### Finding the biaxial strain in the (0001) plane that gives ZnO (wurtzite) a chosen Debye temperature

This search looks for the biaxial strain in the (0001) plane that gives ZnO (wurtzite) a Debye temperature of 383.89 K, to within 0.50 K. Each run is a PBEsol calculation in Quantum ESPRESSO. Calculations are available only at -2.25, -1.5, -0.75 and 0 %.

The first run, at 0 %, gives 387.29 K. A result that is too high at an extreme setting leaves settings on one side only. The search therefore continued with −0.75 %. This run gave 383.80 K. The result lies within the tolerance. No further runs were needed. Interpolating between the runs, exactly 383.89 K corresponds to about −0.731 %.